Searching crystals of space group P2_1/m for a target band gap

We are looking for a crystal among 11 crystals of space group P2_1/m whose band gap is 3.098 eV, give or take 0.100 eV. Each candidate is calculated separately with HSE06@PBE in GPAW. The crystal structures had been relaxed with rev-vdW-DF2 before these calculations.

We already know the mean atomic mass of all candidates. Here it is:

| candidate | mean atomic mass (u) |
|---|---|
| SnPb2O3 | 96.9 |
| TlGeF3 | 66.8 |
| MgSnO2 | 43.8 |
| MoO3 | 36.0 |
| GeSnTe2 | 111.6 |
| GeBiSbTe4 | 130.5 |
| PdSeO3 | 46.7 |
| Sn3SO6 | 48.4 |
| Sn2PbO3 | 82.1 |
| Ca3SO6 | 24.8 |
| MoSnO5 | 42.1 |

Earlier results for crystals of space group P2_1/m show that those with a higher mean atomic mass mostly have a smaller band gap. We use this to guide the choice. We start with GeSnTe2, which gives 0.395 eV. Since the result is too low, the next candidate should have a lower mean atomic mass. We take Sn3SO6 (48.4 u) and get 3.116 eV. That matches the target within the tolerance, and the search ends with this crystal.